We searched for the pressure at which Ti (hcp) had a product of resistivity and mean free path of 10.988 ×10⁻¹⁶ Ω m², allowing a deviation of 0.040 ×10⁻¹⁶ Ω m². All runs used PBEsol in the unnamed code. We could only run calculations at 0, 3, 6, 9 and 12 GPa, so we limited the search to these settings.

As a starting point we chose 0 GPa. The result was 11.346 ×10⁻¹⁶ Ω m². We had started at one end of the range, and the result there was already too high. Because no setting lay further out on that side, the search could only continue in the other direction. The next run used 6 GPa and returned 10.994 ×10⁻¹⁶ Ω m². Since this was close enough to the target of 10.988 ×10⁻¹⁶ Ω m², no further runs were needed.